Which of 9 elemental crystals has a product of resistivity and mean free path of 9.595 ×10⁻¹⁶ Ω m², within 0.700 ×10⁻¹⁶ Ω m²? The product of resistivity and mean free path is calculated with PBEsol in VASP, one candidate at a time.

From previous calculations, the volume per atom of each candidate is as follows.

```
candidate    volume per atom (Å³)
Ba (I4/mmm)                58.007
Pt (R-3m)                  15.073
Mo (bcc)                   15.362
Co (fcc)                   10.366
Li (Cmcm)                  20.079
Ti (bcc)                   16.483
Na (bcc)                   35.851
Ca (hcp)                   40.776
Ag (fcc)                   16.640
```

Earlier results for elemental crystals show that those with a larger volume per atom mostly have a larger product of resistivity and mean free path. Used this to choose the next candidate.

1. For Co, taken first, the calculated product of resistivity and mean free path is 4.434 ×10⁻¹⁶ Ω m².
2. Result below target. Next candidate Ag, whose volume per atom of 16.640 Å³ is larger. It gives 8.358 ×10⁻¹⁶ Ω m².
3. From a linear estimate the target should lie at a volume per atom of about 18.618 Å³. The nearest candidate still untried is Li, at 20.079 Å³, which gives 9.745 ×10⁻¹⁶ Ω m².

Match found: this is the crystal that was looked for. Search closed.